The question here is at which strain along [100] under uniaxial stress the volume per atom of Co4CuRu (C2/m) comes within 0.01 Å³ of 11.68 Å³. I answered it with MACE-MPA-0 calculations in MACE. The answer has to come from runs at -2.4, -1.2, 0, +1.2 and +2.4 %, as I cannot run at any other setting.

A first calculation at 0 % gives 11.72 Å³. The current value is too high. From physics, stretching a crystal usually gives it more volume. The next setting is therefore -1.2 %, and there the value is 11.65 Å³. Between the adjacent settings -1.2 % and 0 %, the results bracket 11.68 Å³, but both miss it by more than the tolerance. The closest is -1.2 %, which gives 11.65 Å³. Interpolating linearly, I would expect 11.68 Å³ at about -0.7 %.